## Crystals of space group R3m that contain phosphorus: screening for a target mean nearest-neighbour distance

Target for this search: a mean nearest-neighbour distance of 2.45 Å, within 0.01 Å, among 13 crystals of space group R3m that contain phosphorus. The candidates are calculated one by one with GFN1-xTB in tblite 0.8.0.

The mean atomic mass of each candidate, known beforehand, is given in the table below.

```
candidate    mean atomic mass (u)
In4BiAsP2                     101
Al5AsP3N                       32
AlIn3P4                        62
Al3GaInP5                      42
Al2Ga5As5P2                    60
In5SbP4                        82
AlIn3As3P                      78
Ga7SbAs5P                      73
B8AsP3N4                       19
AlGa3As3P                      61
Al4Ga3As2P5                    44
Al6GaAs6P                      51
Ga3In4P7                       63
```

Earlier results for crystals of space group R3m that contain phosphorus show that those with a higher mean atomic mass mostly have a larger mean nearest-neighbour distance. This trend guides the choice of candidates here. Starting with In5SbP4, the result was 2.60 Å. As the value is too high, the search moved to a lower mean atomic mass, choosing Ga3In4P7 (63 u). The calculation gave 2.48 Å. A linear estimate from the last two results placed the target at a mean atomic mass of about 58 u. The nearest candidate left was Al2Ga5As5P2 (60 u), which gave 2.44 Å. This identifies the crystal in question, and no further candidates were examined.